Let us ask at what biaxial strain in the (001) plane the volume per atom of Ta3NbO10 (Pm) equals 13.816 Å³, allowing a tolerance of 0.020 Å³. The answer comes from calculations with PBEsol, made in Quantum ESPRESSO. Only a discrete set of settings can be examined here, namely -1, 0, +1 and +2 %.

A first calculation at +2 % yields 14.131 Å³.

It helps here to recall that stretching a crystal usually gives it more volume. The value obtained so far is too high, so the next run uses 0 %, on the side this indicates, and yields 13.812 Å³.

That is within the tolerance, and the search stops here.